We want the share of Ga replaced by In at which Al5Ga3Sb4As4 (Cm) has a volume per atom of 26.9 Å³, give or take 0.1 Å³. To find it we run SevenNet-l3i5+D3(BJ) calculations with SevenNet 0.13.0. We're limited here, because the only settings available for a run are 0, 33.3, 66.7 and 100 %.

The first run is at 0 %, and it comes out at 26.2 Å³. An extreme setting was tried first, and its value is too low. The search therefore moves to the remaining side, starting with 33.3 %, which yields 26.9 Å³. That is close enough, and with two runs made the search is finished.